# The strain normal to the plane of PbTiO3 (P4mm) as a function of biaxial strain in the (110) plane

This section reports on a search for the biaxial strain in the (110) plane at which PbTiO3 (P4mm) attains a strain normal to the plane of −0.89 %, with a tolerance of 0.09 %. All runs use PBEsol in GPAW. Only the settings -1.6, -0.8, +0.8 and +1.6 % are open to calculation in the present work.

The initial run was made at −0.8 % and produced 0.45 %. Because a crystal that is stretched in a plane usually gets thinner across it, a value that is too high indicates which side of the range to pursue. The run at +0.8 % was chosen on that basis and yields −0.43 %.

A straight line through the last two runs reaches the target at about +1.64 %. The nearest available setting is +1.6 %, which gave −0.84 %. The search is therefore complete, having required three runs in total.